The volume per atom of ZrNi6Si6 (P6/mmm) is to reach 12.031 Å³, within 0.006 Å³, by choice of the strain along [0001] under uniaxial stress. Runs use PBEsol in VASP. Calculations can be run at -0.75, 0, +0.75 and +1.5 % only.

First run at -0.75 %: 11.985 Å³.

So far the result is too low, and because stretching a crystal usually gives it more volume, the search moves to 0 %: 12.027 Å³. This meets the target within the tolerance. The search ends after two runs.